The search covers 17 crystals of space group Cmm2, looking for a formation energy of -3.551 eV/atom give or take 0.100 eV/atom. Each candidate is calculated in turn, with r2SCAN in VASP.

Earlier calculations give the mean nearest-neighbour distance of each candidate, as listed below.

| candidate | mean nearest-neighbour distance (Å) |
|---|---|
| Ti4PdPt3Si2Sn2 | 2.584 |
| TaCu3Se2S2 | 2.351 |
| Ta5W3 | 2.759 |
| Al2Ga2Sb3P | 2.514 |
| Mg3Zn3Cd2S8 | 2.402 |
| Al3GaSb2As2 | 2.531 |
| TiVW2O8 | 1.926 |
| Nb2WMoSi8 | 2.633 |
| Sr2Ca2As2O | 2.651 |
| AlGaIn2As2P2 | 2.455 |
| ZrHf2SiO8 | 1.917 |
| Ti2VWS8 | 2.333 |
| W3Mo5 | 2.734 |
| Si5Ge3 | 2.377 |
| Ti2VWO8 | 1.937 |
| Zr3HfGe2C2 | 2.236 |
| Ti2VWSe8 | 2.489 |

In earlier results for crystals of space group Cmm2, the formation energy was mostly higher where the mean nearest-neighbour distance was larger. This rule, limited to crystals of space group Cmm2, informs the selection.

The search starts with TiVW2O8, whose formation energy comes out at -2.513 eV/atom. That is too high, so next comes a crystal with a smaller mean nearest-neighbour distance: ZrHf2SiO8, at 1.917 Å. It gives -3.498 eV/atom. This crystal is the one sought. The search is complete after two runs.